## A target maximum zone-centre phonon frequency without LO shift among crystals of space group Cmcm

Calculations with PET-MAD-S 1.6 in UPET are made, candidate by candidate, to find which of 14 crystals of space group Cmcm reaches a maximum zone-centre phonon frequency without LO shift of 636 cm⁻¹ within 30 cm⁻¹.

For each candidate, the mean nearest-neighbour distance has been obtained in earlier calculations. The values are as follows.

```
candidate  mean nearest-neighbour distance (Å)
Nb2MoN3                                  2.188
RbY2CuS4                                 2.600
MgAg                                     2.820
Na2LiTe3                                 3.068
RbPbI3                                   3.324
Ca2AuC                                   2.658
MoTeO6                                   1.888
CsAu2Cl3                                 2.681
NaBCl4                                   2.038
Y2TlCuS4                                 2.585
BiSbO4                                   2.023
KCuS2                                    2.454
Li2AgSb                                  2.770
Zn2InN                                   2.238
```

A trend is known from earlier results for crystals of space group Cmcm: a larger mean nearest-neighbour distance mostly goes with a lower maximum zone-centre phonon frequency without LO shift. It is applied here to guide the choice.

The search starts with Y2TlCuS4, which gives 328 cm⁻¹. With the result too low, NaBCl4 is calculated next, as its mean nearest-neighbour distance of 2.038 Å is smaller. The value obtained is 684 cm⁻¹. A straight-line estimate through the last two results gives a mean nearest-neighbour distance of about 2.112 Å. The nearest remaining candidate, Nb2MoN3 at 2.188 Å, yields 638 cm⁻¹. This is the crystal that was looked for. The search is concluded after three runs.